# The volume per atom at which Cr (fcc) reaches a given pressure

At what volume per atom does the pressure of Cr (fcc) come to 10.1 GPa, within 5.0 GPa? This is answered by calculations with LDA, carried out in the unnamed code. The data set contains runs for 10.249, 11.141, 12.032 and 12.478 Å³, and for no other settings.

The search starts at 10.249 Å³, where the result is 27.1 GPa. At this point the value is too high. The search continues on the side given by the fact that a smaller volume means a higher pressure, which leads to 12.032 Å³ and a result of -18.0 GPa. A straight line through the last two runs reaches the target at about 10.92 Å³. The nearest available setting is 11.141 Å³, which gives 0.0 GPa. The results for 10.249 Å³ and 11.141 Å³ bracket the target of 10.1 GPa. These are neighbouring settings, and neither gives a result inside the tolerance. The best available is 11.141 Å³, which gives 0.0 GPa. Drawing a straight line between the two results, the target would be reached at about 10.81 Å³.